To find the biaxial strain in the (001) plane for which the strain normal to the plane of Si2GeC (Cm) is 0.85 % (within 0.08 %), I ran a series of r2SCAN calculations in VASP. Only -1.5, -0.75, +0.75 and +1.5 % can be used as settings.

At +1.5 %, the first calculation yields −0.77 %. At this point the result was too low. It is known that a crystal that is stretched in a plane usually gets thinner across it, so the next run used +0.75 % and gave −0.38 %. A linear estimate from the last two points gives about −1.62 %, so I chose the nearest available setting, −1.5 %. This yields 0.87 %. This falls within the tolerance, which ends the search after three runs.